Matching a chosen effective electron mass among crystals of three elements: a worked exercise

Exercise: search 13 crystals of three elements for an effective electron mass of 0.345 mₑ. The tolerance is 0.020 mₑ. We calculate one candidate at a time with r2SCAN+D3(BJ) in the unnamed plane-wave code.

For each candidate, the band gap is known from earlier work. We list them here.

| candidate | band gap (eV) |
|---|---|
| ZrPt3S8 (P-3m1) | 1.00 |
| CdAsSe3 (R-3) | 1.35 |
| KNbO3 (R3m) | 2.66 |
| In4Se3S (P3m1) | 0.94 |
| Sn4SeS7 (P3m1) | 1.63 |
| MgSn3O4 (Pmm2) | 0.59 |
| Bi3SbTe6 (Cm) | 0.59 |
| Ta3SbO10 (Pmm2) | 2.11 |
| Ga2TeSe (R3m) | 0.92 |
| SiSbTe3 (R-3) | 0.74 |
| H7C11N (P2_1/c) | 2.27 |
| ZnSn3O4 (I4mm) | 1.52 |
| GaBP2 (Cm) | 1.18 |

For crystals of three elements, earlier results link the band gap to the effective electron mass. A larger band gap mostly comes with a larger effective electron mass. The search follows this trend.

The first candidate is Bi3SbTe6. Its effective electron mass comes out as 0.124 mₑ.

We are below the target. We therefore move to a larger band gap. The candidate In4Se3S has 0.94 eV and gives 0.135 mₑ.

The result falls short of the target. The next candidate should have a larger band gap. We take CdAsSe3, whose band gap is 1.35 eV, and obtain 0.201 mₑ.

From the last two points, a straight line predicts a band gap of roughly 2.24 eV. The nearest remaining crystal is H7C11N, with 2.27 eV. It yields 1.481 mₑ.

The linear estimate gives a band gap of 1.45 eV. The best match left is ZnSn3O4, at 1.52 eV. The calculation gives 0.333 mₑ.

The tolerance is met. We have found the crystal after five runs.